Searching crystals that contain chlorine for the desired band gap

This section follows a search through 10 crystals that contain chlorine for a band gap of 7.9 eV, with a tolerance of 0.3 eV, where each candidate was calculated in turn with r2SCANh in VASP. Each structure entered these calculations after a prior relaxation with PBE. The candidates are listed below together with their mean atomic mass, known in advance.

| candidate | mean atomic mass (u) |
|---|---|
| Li2ClF (P4/mmm) | 17 |
| NaLiCl2 (P4/mmm) | 25 |
| LiCl (rock salt) | 21 |
| Li4AgCl5 (I4/mmm) | 31 |
| CuAgCl2 (R3m) | 61 |
| Mn2BiCl (P-6m2) | 89 |
| Na2ClF (P4/mmm) | 25 |
| K2ClF (P4/mmm) | 33 |
| KHfAsCl2 (P-6m2) | 73 |
| Cs2SnI5Cl (I4mm) | 117 |

Earlier results for crystals that contain chlorine show that those with a higher mean atomic mass mostly have a smaller band gap, and this guided the choice of candidates.

For Na2ClF, the first candidate, the calculated band gap is 6.8 eV. To raise the value, the search moves to a lower mean atomic mass and takes Li2ClF (17 u), which gives 8.1 eV. That matches 7.9 eV within the tolerance, so this crystal is the one being looked for.